Our target is an electron affinity of 4.137 eV, with a tolerance of 0.200 eV. The candidates are 13 films with (110) faces. We compute their electron affinities one by one with r2SCAN in the unnamed code.

The table lists the band gap of each candidate. These values come from earlier calculations.

```
candidate     crystal structure    film  band gap (eV)
KNaSe(110)         half-Heusler   5.2 Å           2.43
SnSeS(110)                 Imma  13.3 Å           0.77
InP(110)            zinc blende   8.4 Å           1.62
SrCl2(110)             fluorite  22.0 Å           5.36
ZnS(110)            zinc blende   7.7 Å           3.01
Si2N2O(110)              Cmc2_1   4.7 Å           3.97
NiMoO4(110)                Cmcm  14.1 Å           1.17
NbRuSb(110)        half-Heusler   8.7 Å           0.18
HgTe(110)           zinc blende  11.5 Å           0.62
LaSO(110)                  Cmce   5.4 Å           2.48
MgZnTe2(110)              I-42d  15.5 Å           2.60
IrO2(110)              I4_1/amd   5.5 Å           0.33
MgSiO3(110)                Cmcm   5.2 Å           4.33
```

Earlier results for films with (110) faces show a trend. Those with a larger band gap mostly have a smaller electron affinity. We use this to guide the choice.

We start with KNaSe(110). The calculation gives 1.321 eV. This is too low. So we choose a crystal with a smaller band gap: NbRuSb(110), with 0.18 eV. It gives 4.083 eV. This is within the tolerance. So this crystal is the one we were looking for.